Which pressure gives HfSiO4 (I4_1/amd) a volume per atom of 10.63 Å³, within 0.02 Å³? Runs with PBEsol in Quantum ESPRESSO 7.5 settle it. Calculations can be done at 0, 3, 6 and 12 GPa and at no other setting.

The search starts at 0 GPa, with a result of 10.76 Å³.

So far the result is too high. Because pressure lowers the volume per atom, the search moves to 3 GPa, which gives 10.63 Å³.

Close enough to the target. Search finished after two runs.